The question here concerns Al7GaSb4As4 (Cm): what biaxial strain in the (100) plane brings its band gap to 0.347 eV, give or take 0.010 eV? Calculations with PBEsol, carried out in VASP, provide the answer. The calculations, however, can only be carried out at -1.5, 0, +1.5 and +3 %, and at no other settings.

Starting at 0 %, we obtain 0.427 eV. The value so far lies above the target. Since one run cannot show the direction to go, we try +1.5 % next and obtain 0.351 eV. Since this is within the tolerance, no further runs are needed, and the search ends after two runs.